### Finding a desired density among crystals of space group Cm

We search 11 crystals of space group Cm for a density of 5.08 g/cm³. The tolerance is 0.20 g/cm³. Candidates are calculated one after the other with PBE in GPAW. The mean atomic mass is known for every candidate. It is listed below.

```
candidate   mean atomic mass (u)
Li2TiCu2S4                  35.2
GaAlAs2                     61.6
Zn2TeSe                     84.3
Mg6Bi3Sb                    89.5
Ge4SnTe4S                   95.2
PbBi3                      208.5
In2SiGeO7                   40.2
AlGa3AsP3                   50.5
Si2Sn2SO7                   36.5
Ta5WN3                     125.6
Sn4Te2SeS5                  80.8
```

In earlier results for crystals of space group Cm, a higher density mostly comes with a higher mean atomic mass. Candidates are chosen with this in mind.

A first calculation, for Ta5WN3, gives 15.69 g/cm³. Since the value is too high, we try Li2TiCu2S4. Its mean atomic mass of 35.2 u is lower. The result is 3.08 g/cm³. Linear estimate: a mean atomic mass of about 49.5 u. Nearest remaining candidate: AlGa3AsP3, at 50.5 u. Result: 3.84 g/cm³. The last two results suggest, by a linear estimate, a mean atomic mass of about 75.5 u. Sn4Te2SeS5 is closest among those left, at 80.8 u. It yields 4.90 g/cm³. The result is close enough to 5.08 g/cm³, so this is the crystal looked for.